For Sc2AlIn3N6 (P1), I need the pressure that brings the lattice parameter a to 5.9748 Å, within 0.0050 Å. The runs use SevenNet-0 in SevenNet. I have no settings other than 0, 2.5, 5 and 7.5 GPa to work with.

I start at 0 GPa. It gives 6.0069 Å. So far the result is too high. I know that pressure usually shortens the lattice parameters. That points to 2.5 GPa, and there I got 5.9745 Å. This result is within the tolerance, so no further runs are needed. Interpolating between runs, I expect exactly 5.9748 Å at about 2.48 GPa.